We determine, through calculations with r2SCAN in VASP, the biaxial strain in the (001) plane at which the band gap of GaInSe2 (I222) equals 0.45 eV within 0.01 eV. Runs were possible at 0, +1.2, +2.4 and +3.6 % and at no other settings, which limits the question to these points.

We begin at 0 %, which yields 0.22 eV. With the first run at a limit of the range and its value too low, the search could move in one direction only. It turned next to +1.2 %, and the result was 0.29 eV. Drawing a straight line through the last two results places the target near +3.9 %. The run at +3.6 %, the nearest possible setting, gives 0.44 eV. The result falls within the tolerance, which ends the search after three runs.